Target: a band gap of 3.37 eV, within 0.30 eV. Candidates: 12 crystals that contain fluorine. Method: PBE in FLEUR, one candidate per run. The calculations were performed on structures previously relaxed with PBEsol. For all candidates the mean atomic mass is available in advance:

| candidate | structure | mean atomic mass (u) |
|---|---|---|
| LiPF6 | R-3 | 19.0 |
| Ta2F | Fmmm | 127.0 |
| ZrHfN2F2 | P-4m2 | 56.0 |
| K2HfF6 | C2/c | 41.2 |
| Sr2CaF6 | Immm | 36.6 |
| CoF2 | P4_2/mnm | 32.3 |
| KMgF3 | cubic perovskite | 24.1 |
| CaHF | half-Heusler | 20.0 |
| CdPbF4 | P4/mmm | 65.9 |
| HfMoN2F2 | P-4m2 | 56.7 |
| K2TlAgF6 | Fm-3m | 50.4 |
| LiCuBrF | P3m1 | 42.3 |

Among crystals that contain fluorine, a higher mean atomic mass has mostly been found together with a smaller band gap in earlier results. This trend is used to select candidates.

The first candidate is CdPbF4. Its band gap comes out as 3.01 eV. The result falls short of the target. The next candidate has a lower mean atomic mass: HfMoN2F2 (56.7 u), which gives 0.00 eV. HfMoN2F2 moved the result away from the target. The mean atomic mass is evidently an incomplete guide, and the search continues. Since the value is below the target, KMgF3 is chosen next for its lower mean atomic mass of 24.1 u. It yields 7.33 eV. A linear estimate from the last two results gives a mean atomic mass of roughly 41.7 u. The closest remaining candidate is K2HfF6 (41.2 u), with a result of 6.69 eV. Too high. Moving to a higher mean atomic mass, the next run is ZrHfN2F2 (mean atomic mass 56.0 u), with a result of 3.45 eV. This crystal is the one sought, and the search ends.